Among 12 crystals of three elements, I looked for one with a band gap of 5.8 eV (within 0.2 eV), calculating candidates one by one with GLLB-SC in GPAW. Before these calculations, the structures were relaxed with a different method, r2SCAN. The mean atomic mass is already known for all candidates:

```
candidate  structure  mean atomic mass (u)
SrTlI3          Cmcm                 134.5
MgSiAs2        I-42d                  50.6
Ca3PbF8        Pm-3m                  40.0
Zr3HfO8           P1                  48.3
Si3GeO8         Pmmm                  23.7
Ba2ZrO4       I4/mmm                  61.4
Zn2CdO3       Cmc2_1                  48.5
Cd6SeS5           Cm                  76.1
AlB2N3        Cmc2_1                  15.1
MgZn3O4         Amm2                  35.6
Cd3Te2Se        P31m                 111.9
Si5GeN8           Cc                  23.2
```

For crystals of three elements, previous results indicate that the mean atomic mass and the band gap tend to move in opposite directions: where the mean atomic mass is higher, the band gap is mostly smaller. This informs the order of candidates. Starting with Cd3Te2Se, the result is 1.1 eV. Since the result is below the target, I chose a crystal with a lower mean atomic mass, namely Zr3HfO8 (48.3 u), which gave 7.0 eV. A linear estimate from the last two points places the target near a mean atomic mass of 61.2 u. The closest remaining candidate is Ba2ZrO4, at 61.4 u, which yielded 5.9 eV. This crystal is accordingly the one that was being looked for, and no further candidates need to be examined.